At which biaxial strain in the (0001) plane does the band gap of Li2TaNbO6 (R-3) come to 2.755 eV, within 0.006 eV? This is found out here by a series of calculations with PBEsol, carried out in VASP 6.6.1. It should be kept in mind that runs are possible at -2.4, -1.2, 0, +1.2 and +2.4 % and at no other settings.

A value of 2.832 eV is found in the first run, which is made at 0 %. Here the result lies too high. To find out which way to go, a second run is needed, and it is made at +2.4 %. A value of 2.752 eV is obtained. The result is close enough to the target, 2.755 eV, and no further runs are needed. In total, two runs were made.